Among 12 crystals that contain cobalt, the one with a density of states near the Fermi level of 0.9 states/eV per atom, within 0.1 states/eV per atom, is sought. The density of states near the Fermi level is calculated for one candidate at a time, with PBE in VASP 6.6.1. The mean nearest-neighbour distance of each candidate is known from earlier calculations. The values are listed below.

```json
[
  {"candidate": "Co3Ir", "structure": "P6_3/mmc", "mean nearest-neighbour distance (Å)": 2.5240},
  {"candidate": "CoIrBi2O6", "structure": "P4mm", "mean nearest-neighbour distance (Å)": 2.0591},
  {"candidate": "Fe4Co2NiPt", "structure": "C2/m", "mean nearest-neighbour distance (Å)": 2.5342},
  {"candidate": "CoPdB2", "structure": "Pmn2_1", "mean nearest-neighbour distance (Å)": 1.9805},
  {"candidate": "Zr4CoCu", "structure": "I422", "mean nearest-neighbour distance (Å)": 2.7229},
  {"candidate": "MnCo2Pt", "structure": "Pmm2", "mean nearest-neighbour distance (Å)": 2.5051},
  {"candidate": "CoNiSiGe", "structure": "Pmc2_1", "mean nearest-neighbour distance (Å)": 2.3074},
  {"candidate": "ScCo2CuS4", "structure": "P4/mmm", "mean nearest-neighbour distance (Å)": 2.3571},
  {"candidate": "AlCo", "structure": "P2/m", "mean nearest-neighbour distance (Å)": 2.4590},
  {"candidate": "FeCo2Ni", "structure": "P-6m2", "mean nearest-neighbour distance (Å)": 2.4869},
  {"candidate": "CoNi2Pd", "structure": "F-43m", "mean nearest-neighbour distance (Å)": 2.5196},
  {"candidate": "VCo3Si3Ge", "structure": "R3", "mean nearest-neighbour distance (Å)": 2.3230}
]
```

It has been found for crystals that contain cobalt that, where the mean nearest-neighbour distance is larger, the density of states near the Fermi level is mostly higher as well. This guides the search.

First, Zr4CoCu is calculated. The result is 1.2 states/eV per atom. The value is too high. The next candidate, Fe4Co2NiPt, has a smaller mean nearest-neighbour distance (2.5342 Å). For it, 0.9 states/eV per atom is obtained. With this crystal, the search is complete after two runs.